Using mBJ in VASP, I compute the band gap of one candidate after another among 15 crystals of space group P3m1 until one is at 4.17 eV to within 0.20 eV. The structures are not relaxed at this level. I took them from an r2SCAN relaxation done beforehand.

Known beforehand for all candidates: the mean atomic mass, as follows.

| candidate | mean atomic mass (u) |
|---|---|
| MgZn2O3 | 33.84 |
| Cd4Te2SeS | 101.98 |
| LaScO3 | 46.37 |
| CdZnS2 | 60.48 |
| Zn4CdS5 | 53.42 |
| Zn4Te2SeS | 78.47 |
| InCuSe2 | 84.08 |
| Al2AsP | 39.96 |
| Cd4Hg2SeS5 | 90.84 |
| Al5GaN6 | 24.06 |
| LaAlO3 | 42.78 |
| Cd2TeS | 96.12 |
| Mg4SiGeO8 | 23.28 |
| Cd2HgTe2Se | 126.60 |
| Si5SnC6 | 27.60 |

For crystals of space group P3m1, earlier results suggest that when the mean atomic mass is higher, the band gap is mostly smaller. That guides my next pick. Starting with MgZn2O3, I get a band gap of 3.06 eV. Too low. I moved to Al5GaN6, whose mean atomic mass is lower (24.06 u), and got 4.27 eV. Close enough to 4.17 eV. This is the one.